Finding the biaxial strain in the (001) plane that gives VAlFe2 (Heusler) a chosen in-plane stress

The goal is the biaxial strain in the (001) plane at which VAlFe2 (Heusler) has an in-plane stress of -5.09 GPa, to within 0.50 GPa. Each run uses r2SCAN in VASP 6.6.1. The available settings are -1, -0.5, +0.5 and +1 %. No others can be computed.

A first calculation at +0.5 % gives 2.55 GPa. The result is too high, and more stretching needs more tensile stress. So -0.5 % is the next setting. It yields -2.63 GPa. By a linear estimate, the target lies at about -0.97 %. The closest available setting is -1 %, and it gives -5.35 GPa. The target is -5.09 GPa, and this result lies within the tolerance. We stop here.